Target: a mean nearest-neighbour distance of 2.147 Å for ZrTiNbN3 (Imm2), within 0.001 Å. The setting varied is strain along [100] under uniaxial stress, and each run uses PET-OMAD-S in UPET. Runs can be performed only at -2.25, -1.5, -0.75 and 0 %.

The search starts at 0 %, which gives 2.153 Å.

−0.75 % is chosen next because the value is too high and stretching a crystal usually moves its atoms apart. It gives 2.151 Å.

From the last two runs, a linear estimate places the target at roughly −2.25 %. The run at −2.25 %, the nearest setting, yields 2.143 Å.

The straight line through the two most recent runs meets the target at about −1.50 %. At −1.5 %, the nearest setting, the result is 2.147 Å.

This is within the tolerance, so the search ends.